Our goal was a band gap of 2.173 eV, within 0.010 eV, for BaSrTi2O6 (Cm). The question was which biaxial strain in the (010) plane gave this, and we found out by calculation with PBEsol in GPAW. We restricted ourselves to -1.6, -0.8, 0, +0.8 and +1.6 %, because no calculations could be carried out at any other setting.

We started at +1.6 % and got 2.213 eV.

We had started at one end of the range, and the result there was already too high. Because no setting lay further out on that side, the search could only continue in the other direction. The next run used +0.8 % and returned 2.176 eV. The value lay within the tolerance, and the search was complete after two runs.